Here's a search for the pressure at which C (diamond) has an elastic constant C12 of 146.7 GPa (tolerance 1.0 GPa). All runs are PBEsol, done in Quantum ESPRESSO 7.5. Runs are limited to 0, 2, 4, 6 and 8 GPa, and no other settings are available.

Starting at 0 GPa, the result is 141.0 GPa. That first value was too low, and because it came from the setting at the edge of the range, there's just one direction left to try. 2 GPa came next and gave 146.9 GPa. That sits within the tolerance of the target, so no further runs are needed. Total: two runs. Interpolated between the runs, the setting for exactly 146.7 GPa is about 1.93 GPa.